The question addressed is at which biaxial strain in the (0001) plane the mean nearest-neighbour distance of MoN (P6_3/mmc) comes to 2.1593 Å, within 0.0020 Å. It is answered with PBE calculations in VASP. The available settings are limited to -2, -1, 0, +1 and +2 %.

The initial calculation is performed at 0 % and yields 2.1660 Å. The value obtained so far is too high. Since stretching a crystal usually moves its atoms apart, -2 % was run next, and 2.1507 Å was obtained.

A straight-line estimate through the last two points gives about -0.9 %. The nearest available setting is -1 %, and it yields 2.1581 Å. The result is close enough to 2.1593 Å, so the search is ended. In total, three runs were made.